So here's the problem: for ZrSiSe (P4/nmm), what share of Zr replaced by Hf gives a lattice parameter c of 8.161 Å, to within 0.004 Å? We'll work it out with PET-OMAD-S+D3(BJ) calculations in UPET. We can only run the calculation at a fixed set of settings, namely 0, 25, 50, 75 and 100 %.

Starting at 25 %, the result is 8.182 Å. The result is too high. To find out which direction helps, we make a second run at 0 %, which comes out at 8.204 Å.

If we draw a straight line through the last two runs, it reaches the target at about 49 %. The nearest setting we can use is 50 %, and that gives 8.160 Å. So the result falls within the tolerance, and the search is finished after three runs.